The aim is to find the share of Al replaced by In at which AlSiCN (P3m1) has a lattice parameter c of 5.018 Å, within 0.020 Å. Each run is an HSE06 calculation in VASP. A run can be set up at 0, 33.3, 66.7 and 100 %, but not at any other setting.

A first run at 66.7 % gives 5.305 Å.

That is too high. One run does not show which way to go, so a second run is made at 33.3 %. It gives 5.150 Å.

A straight line through the last two runs reaches the target at about 5 %. The nearest available setting is 0 %, which gives 5.012 Å.

That meets the target within the tolerance, so the search finishes with three runs.

Below is a summary of all the runs, kept in the order in which they were done.

| share replaced (%) | c (Å) |
|---|---|
| 66.7 | 5.305 |
| 33.3 | 5.150 |
| 0 | 5.012 |